We look for the share of W replaced by Ta that gives HfWN2 (P-6) a formation energy of -1.309 eV/atom, within 0.020 eV/atom, using PBE calculations in CP2K. The settings that can be run are 0, 33.3, 66.7 and 100 %, and nothing in between.

The search begins at 100 %, which gives -1.437 eV/atom. Since the starting setting was an extreme one and its result came out too low, the search can only move in one direction. Trying 66.7 % gives -1.316 eV/atom. That is close enough to -1.309 eV/atom to lie within the tolerance, so the search stops after two runs.